### Search among crystals that contain tin for a target density

The aim was to find which of 9 crystals that contain tin had a density of 5.31 g/cm³, within 0.20 g/cm³. The density was calculated with PBEsol in the unnamed plane-wave code for one candidate at a time. The candidates are listed below together with their mean atomic mass, which was known in advance.

| candidate | structure | mean atomic mass (u) |
|---|---|---|
| SiGe4SnN8 | R3m | 39.2 |
| SnSiO4 | Pc | 35.1 |
| Ba10Al10InSn | Pmm2 | 85.3 |
| WMoSn2O10 | Pm | 48.4 |
| Si3GeSn2Sb8 | Pm | 97.7 |
| CdSnPbH2 | P3m1 | 88.1 |
| Na8Ti3SnO12 | C2 | 26.6 |
| SrCaSn2O6 | Amm2 | 46.1 |
| HgSnPb2Te4 | Imm2 | 155.5 |

Earlier work on crystals that contain tin had shown a general tendency for a higher mean atomic mass to accompany a higher density, and the search followed this tendency.

Starting with HgSnPb2Te4, the calculation gave 8.27 g/cm³. To lower the result, a candidate with a lower mean atomic mass was selected, namely Ba10Al10InSn (85.3 u). It gave 4.54 g/cm³. A straight line through the last two results put the target at a mean atomic mass of about 99.8 u. Of the candidates left, Si3GeSn2Sb8 came nearest, at 97.7 u, and it gave 5.38 g/cm³. The value agreed with the target of 5.31 g/cm³, so this crystal was taken as the one sought.